Task: pick out, from 8 crystals that contain ruthenium, one with a density of states near the Fermi level of 0.20 states/eV per atom (within 0.02 states/eV per atom). The density of states near the Fermi level comes from r2SCAN runs in the unnamed code, one crystal per run.

The mean atomic mass of each candidate is known in advance. Here it is.

```
candidate   structure  mean atomic mass (u)
PdPtRu2Si2      P-6m2                    93
RuB2         P6_3/mmc                    41
LaRu2P2        I4/mmm                    81
GaAgPtRu        F-43m                   118
Al7Ru            Cmmm                    36
Ru2B3        P6_3/mmc                    47
Ru3MoSi2       P4/mmm                    76
Ru2W            P-3m1                   129
```

In crystals that contain ruthenium, mean atomic mass and density of states near the Fermi level mostly move together. Those with a higher mean atomic mass tend to have a higher density of states near the Fermi level. We choose with this in mind.

Ru3MoSi2 comes first. Its density of states near the Fermi level is 0.35 states/eV per atom.

This is above the target. Next comes Ru2B3, whose mean atomic mass is lower: 47 u. It gives 0.19 states/eV per atom.

This is the crystal we were looking for.